We want to find the pressure at which SnPb3S4 (Cmmm) has a maximum zone-centre phonon frequency without LO shift of 259 cm⁻¹, give or take 1 cm⁻¹. To find it, we run PBEsol in VASP. Runs exist for 0, 2, 4 and 6 GPa. Those are the only settings we can pick from.

Our first setting is 2 GPa, and it gives 251 cm⁻¹. The result is too low. To find out which direction helps, we make a second run at 0 GPa, which comes out at 241 cm⁻¹. If we draw a straight line through the last two runs, it reaches the target at about 3.6 GPa. The nearest setting we can use is 4 GPa, and that gives 259 cm⁻¹. Since this is within the tolerance of the target value, there is no need for another run.